Among 9 crystals that contain zinc, the search looks for one whose maximum zone-centre phonon frequency without LO shift comes to 169.0 cm⁻¹, give or take 5.0 cm⁻¹, calculating candidates one by one with PET-OMat-S in UPET 0.3.1. What earlier calculations tell us about the volume per atom of the candidates is summarised in this table.

| candidate | volume per atom (Å³) |
|---|---|
| Zn3TeS2 (P3m1) | 23.2 |
| Zn2Pb3Se2S3 (R3m) | 26.7 |
| MgZnO2 (P-6m2) | 11.6 |
| Zn3Cu3P4 (P-43m) | 16.9 |
| ZnCd7Te8 (P3m1) | 35.5 |
| MgZn3Se4 (P-4m2) | 24.4 |
| Zn2Sn2As3P (C2) | 25.5 |
| ZnNiSb (half-Heusler) | 17.5 |
| ZnCu2PbS4 (I-4) | 21.2 |

For crystals that contain zinc, previous calculations show that those with a larger volume per atom usually have a lower maximum zone-centre phonon frequency without LO shift, and the search makes use of this trend.

The search starts with MgZnO2, which gives 486.6 cm⁻¹.

That is too high, so the next candidate should have a larger volume per atom: ZnCd7Te8, with 35.5 Å³. It gives 168.5 cm⁻¹.

That falls inside the tolerance, so this is the crystal the search set out to find.